For La2YAl3O9 (Cmmm), the biaxial strain in the (001) plane is varied until the volume per atom is within 0.02 Å³ of 10.56 Å³. The runs use PBEsol in VASP 6.6.1. Only the following settings can be computed: 0, +0.8, +1.6 and +2.4 %.

The initial run is at 0 %. It gives 10.46 Å³.

The value so far is too low. Since stretching a crystal usually gives it more volume, the next setting is +1.6 %, which gives 10.69 Å³.

From a straight line through the two latest points, the target lies at about +0.70 %. At +0.8 %, the nearest setting, the result is 10.57 Å³.

This meets the target within the tolerance. The search ends after three runs.